Finding the biaxial strain in the (001) plane that gives Re2MoSe4 (P1) a target density

At what biaxial strain in the (001) plane does Re2MoSe4 (P1) reach a density of 8.739 g/cm³, within 0.030 g/cm³? I worked it out with r2SCAN calculations in VASP 6.6.1. My runs are limited to -1.6, -0.8, 0, +0.8 and +1.6 %, with nothing in between.

At 0 % the first calculation gives 8.598 g/cm³. The current value is too low. I went to -1.6 % because stretching a crystal usually lowers its density, and that run returned 8.860 g/cm³. The straight line through the last two results hits the target around -0.86 %. The closest setting is -0.8 %, and that gives 8.728 g/cm³. Since this is within the tolerance, I ended the search here.